We are given 15 crystals of space group Imm2 that contain tellurium. We look for one whose minimum optical phonon frequency equals 29.43 cm⁻¹ to within 1.00 cm⁻¹. Each candidate is calculated separately with MACE-MPA-0 in MACE 0.3.16.

We already know the bulk modulus for every candidate from earlier calculations. They are collected in the following table.

| candidate | bulk modulus (GPa) |
|---|---|
| Zn3TeSeS | 52.25 |
| Mg3TeSeS | 46.61 |
| MgZn2TeS2 | 50.66 |
| Zn5TeSe2S2 | 56.30 |
| MgCd4Te5 | 32.87 |
| MnCrTe2 | 47.62 |
| MgCd3HgTe5 | 33.50 |
| Zn3Te2Se | 48.11 |
| Mg5TeSeS3 | 48.48 |
| MnCd4Te5 | 35.38 |
| Mg2Hg3Te5 | 35.30 |
| Zn2NiTe3 | 47.18 |
| ZnCdHgTe3 | 37.69 |
| Zn2CoTe3 | 43.25 |
| ZnCd4Te5 | 35.53 |

Earlier results for crystals of space group Imm2 that contain tellurium show a trend. Those with a higher bulk modulus mostly have a higher minimum optical phonon frequency. We use this to guide the choice.

Step 1: calculate Mg3TeSeS. The result is 57.56 cm⁻¹. The result exceeds the target. The next candidate should have a lower bulk modulus. We take MgCd4Te5, whose bulk modulus is 32.87 GPa, and obtain 27.42 cm⁻¹. From the last two points, a straight line predicts a bulk modulus of roughly 33.79 GPa. The nearest remaining crystal is MgCd3HgTe5, with 33.50 GPa. It yields 24.97 cm⁻¹. The rule of thumb fails for MgCd3HgTe5. Its result lies further from the target. The bulk modulus is only a rough guide, and we continue. We are below the target. We therefore move to a higher bulk modulus. The candidate ZnCd4Te5 has 35.53 GPa and gives 28.80 cm⁻¹. The tolerance is met. We have found the crystal after four runs.